Matching the substitution energy to a target across arsenic-doped crystals

One of 13 arsenic-doped crystals is wanted whose substitution energy is 1.33 eV within 0.10 eV. The substitution energy comes from PET-OMat-S runs in UPET, one crystal per run.

For every candidate, the change in volume per atom is already available from previous calculations and is listed below.

\begin{tabular}{lrrr}
\hline
candidate & crystal structure & defect & change in volume (\%) \\
\hline
ZrTi3Si8 & Amm2 & As-doped, cell of 36 atoms & 0.605 \\
SiSn & P3m1 & As-doped, cell of 36 atoms & -1.004 \\
CdHgS2 & R3m & As-doped, cell of 28 atoms & 1.163 \\
Pt2SiGe & Pmc2\_1 & As-doped, cell of 32 atoms & 0.377 \\
BaPd2P2 & Fmmm & As-doped, cell of 30 atoms & 0.521 \\
Cd4Se3S & P-43m & As-doped, cell of 32 atoms & 0.961 \\
Sn2SeO3 & R-3m & As-doped, cell of 24 atoms & 0.709 \\
Si4GeC3 & P-43m & As-doped, cell of 32 atoms & -0.425 \\
CdCu2SnTe2Se2 & Fmm2 & As-doped, cell of 32 atoms & -1.548 \\
MgCdSeS & R3m & As-doped, cell of 28 atoms & 1.599 \\
Si & Ia-3 & As-doped, cell of 64 atoms & 0.265 \\
SnGeSiC & P3m1 & As-doped, cell of 36 atoms & -0.828 \\
Sr2Ni2SiGe & Pmm2 & As-doped, cell of 24 atoms & -0.376 \\
\hline
\end{tabular}

Among arsenic-doped crystals, a larger change in volume per atom has mostly gone with a higher substitution energy in earlier results, and the search uses this.

The calculation for As-doped ZrTi3Si8, the first candidate, yields 0.29 eV. Below the target. Next is As-doped CdHgS2, whose change in volume per atom is larger at 1.163 %, with a result of 1.29 eV. As-doped CdHgS2 meets the target with 1.29 eV, after two runs.